The task is to find, among 15 point defects in crystals that contain zirconium, a crystal with a change in volume per atom of −1.5 % within 0.1 %. We calculate one candidate after another with PBE+D3(BJ), using the unnamed plane-wave code. Earlier calculations supply the distance to the site's neighbours for all candidates, and I list them here.

```
candidate	crystal structure	defect	mean distance to neighbours (Å)
Zr3Te5S	P3m1	Se-doped, cell of 36 atoms	2.6778
ZrHf3Se3S5	Cm	V-doped, cell of 24 atoms	2.4733
Zr2Hf3Se10	P-3m1	Sb-doped, cell of 45 atoms	2.8851
ZrVS4	P-6m2	As-doped, +1% biaxial strain in the (0001) plane, cell of 24 atoms	2.7808
ZrTi2SnTe8	P2/m	In-doped, cell of 48 atoms	2.9623
ZrHfSe2S2	P3m1	As-doped, +2.4% biaxial strain in the (0001) plane, cell of 24 atoms	2.6577
Zr3Se4S2	P-3m1	P-doped, cell of 36 atoms	2.5488
ZrSeS	C2/m	Br-doped, cell of 36 atoms	2.8145
ZrPCl	P3m1	S-doped, +2.4% biaxial strain in the (0001) plane, cell of 27 atoms	2.5884
ZrTiSe2S2	P3m1	Br-doped, cell of 24 atoms	2.6836
ZrGeTe4	Cmc2_1	Sb-doped, cell of 36 atoms	2.9296
ZrHf2Te3Se3	P3m1	Ta-doped, cell of 36 atoms	2.7216
Zr2Sn2Se5S3	Cm	As-doped, cell of 24 atoms	2.7144
ZrHf2Se5S	P3m1	Nb-doped, cell of 63 atoms	2.6225
Zr2TeS3	P3m1	Sb-doped, +3% biaxial strain in the (0001) plane, cell of 24 atoms	2.8682
```

The choice follows a trend from earlier results. In point defects in crystals that contain zirconium, the change in volume per atom is mostly larger when the distance to the site's neighbours is larger.

For the first candidate, Sb-doped Zr2TeS3, we obtain −0.4 %.

Since the last value is too high, the next candidate is Ta-doped ZrHf2Te3Se3, with a smaller distance to the site's neighbours of 2.7216 Å. We obtain −1.5 %.

Ta-doped ZrHf2Te3Se3 meets the target with −1.5 %, after two runs.